For Al2Ga3P5 (Cm), the aim is to locate the strain along [100] under uniaxial stress at which the band gap equals 2.13 eV within 0.02 eV. The runs below were done with HSE06@PBE in GPAW. The geometries are taken from an earlier relaxation carried out with LDA. Calculations for this entry are available only at -3, -2, -1 and 0 %.

The opening run is made at −3 % and comes out at 1.91 eV. The opening run sat at the end of the available range and fell short of the target. Only one direction is left to try, so −2 % follows, with a result of 2.03 eV. Taking a straight line through the previous two runs, the target falls at about −1.2 %, and the closest setting that can be used, −1 %, produces 2.14 eV. The result lies within the allowed deviation from the target, so the search ends after three runs.